I wanted to find the pressure at which Ti2AlCu (Cmmm) has a mean nearest-neighbour distance of 2.69 Å, give or take 0.01 Å, and used MACE-MPA-0 in MACE 0.3.16 to get there. The only settings I can do runs at are 0, 2, 4 and 6 GPa.

My first run was at 2 GPa, which gives 2.73 Å. The result so far is too high, and pressure usually brings the atoms closer together. That points to 6 GPa, and the run there gave 2.69 Å. Since this is within the tolerance, I ended the search here.